The transverse strain of Ba3ZrTi2O9 (P4mm) is to be brought to -0.15 %, within 0.03 %, by adjusting the strain along [001] under uniaxial stress. Each setting is calculated with PBEsol using Quantum ESPRESSO. Calculations are available only at the following settings: -1, -0.5, +0.5 and +1 %.

The first setting tried is -1 %, and the value there is 0.28 %.

The next run uses -0.5 % and gives 0.13 %. This choice follows from the value so far being too high, since a crystal that is stretched in one direction usually shrinks across it.

A linear estimate based on the last two runs gives about +0.43 %. Taking the nearest available setting, +0.5 %, the result is -0.14 %.

That is close enough to -0.15 %, and no further runs are made. In total three runs were needed.